This search covers 16 crystals of space group I-4. It seeks a formation energy of -0.84 eV/atom (tolerance 0.10 eV/atom) and calculates it with PBEsol in VASP 6.6.1 for one candidate at a time. For each candidate, the mean nearest-neighbour distance from earlier calculations is as follows.

```
candidate   mean nearest-neighbour distance (Å)
Hg2GeSnAs4                                 2.53
Zn2SiSnSb4                                 2.64
ZrHfSn2O8                                  2.01
ZrHf2TiO8                                  1.97
ZnAu2SiSe4                                 2.40
Al4GaAs4P                                  2.42
Mg2SiSnN4                                  1.88
Cd2GeSnAs4                                 2.52
BAsO4                                      1.51
ZnAg2GeTe4                                 2.65
GaAuHg2Te4                                 2.70
Be2GeSnSb4                                 2.51
LuHf2TaO8                                  2.00
ZrHf2TiS8                                  2.41
MgZnPb2Sb4                                 2.72
Li2GePbTe4                                 2.71
```

Earlier results for crystals of space group I-4 show that those with a larger mean nearest-neighbour distance mostly have a higher formation energy. This guides the choice here.

First: Li2GePbTe4, with a formation energy of -0.36 eV/atom. Too high. Next comes Cd2GeSnAs4, with a smaller mean nearest-neighbour distance of 2.52 Å, giving -0.07 eV/atom. This runs against the rule of thumb: Cd2GeSnAs4 lands further from the target. Mean nearest-neighbour distance is not the only factor. Since the value is above the target, the search moves to a smaller mean nearest-neighbour distance. ZnAu2SiSe4, at 2.40 Å, yields -0.22 eV/atom. A straight line through the last two results puts the target at a mean nearest-neighbour distance of about 1.90 Å. Of those left, Mg2SiSnN4 comes nearest (1.88 Å) and gives -0.86 eV/atom. With this result the search is complete: this crystal meets -0.84 eV/atom.